The search looks for the pressure that brings the lattice parameter c of CrSi2 (P6_422) to 6.283 Å within 0.002 Å, using PET-OMat-S+D3(BJ) calculations in UPET 0.3.1. Calculations can be run at 0, 1.5, 3 and 4.5 GPa and at no other settings.

A first run at 1.5 GPa yields 6.269 Å.

It is known that pressure usually shortens the lattice parameters. As the value so far is too low, 0 GPa is chosen next and yields 6.284 Å. The tolerance is met, which completes the search after two runs.